Among 11 films that contain oxygen, we look for one with an electron affinity of 4.330 eV, to within 0.100 eV. Candidates are calculated one after another with PBE in GPAW. The structures used here are those relaxed with PBEsol. For each candidate, the band gap is already available from previous calculations:

\begin{tabular}{lrrr}
\hline
candidate & crystal structure & film & band gap (eV) \\
\hline
TeO2(001) & P4\_12\_12 & 9.3 Å & 2.3 \\
In2SiSnO7(010) & Cm & 13.3 Å & 1.9 \\
Zr3Hf2O10(001) & – & 8 Å, Hf at the surface & 3.1 \\
ZnO(001) & rock salt & 4.3 Å & 0.8 \\
Mg2SnO4(010) & Pbam & 14.7 Å & 3.0 \\
RbSO2F(001) & P2\_1/m & 6.8 Å & 4.4 \\
TiSiO4(100) & Cmmm & 12.5 Å & 1.3 \\
HfO2(100) & – & 9 Å, Hf at the surface & 3.2 \\
SiGeN2O(010) & Cc & 8.5 Å & 2.4 \\
MgGeO3(001) & C2/c & 10.2 Å & 2.7 \\
Zn3Te2O(10-10) & – & 11 Å, O at the surface & 0.7 \\
\hline
\end{tabular}

Earlier results for films that contain oxygen show that those with a larger band gap mostly have a smaller electron affinity. This guides the choice of the next candidate.

1. We start with SiGeN2O(010). The result is 4.153 eV.
2. To raise the result, TeO2(001) is taken next, with a smaller band gap of 2.3 eV. It gives 2.423 eV.
3. The rule of thumb fails for TeO2(001), whose result moved away from the target. So the band gap is not sufficient as a guide, and the search proceeds. Since the value is below the target, we move to a smaller band gap and take ZnO(001), whose band gap is 0.8 eV. The result is 4.326 eV.

The result is within the tolerance, so this is the crystal that was looked for.